Calculations with PET-OMat-S, performed with UPET, are used to establish at which biaxial strain in the (001) plane the in-plane stress of Ti6CN5 (C2/m) comes to -18.4 GPa within 2.0 GPa. The settings open to calculation are restricted to -3, -1.5, +1.5 and +3 %.

A value of 14.7 GPa results from the first run, at +3 %. Because the current result is too high and more stretching needs more tensile stress, the search proceeds to +1.5 %. The value found there is 7.8 GPa.

If the last two runs are joined by a straight line, the target is reached at about -4.2 %. The nearest setting that can be used is -3 %, where the value is -18.8 GPa. The tolerance is thereby met, and no further runs are needed.

The complete set of runs discussed above is given in the table that follows, arranged in the order of execution.

| strain (%) | in-plane stress (GPa) |
|---|---|
| 3 | 14.7 |
| 1.5 | 7.8 |
| -3 | -18.8 |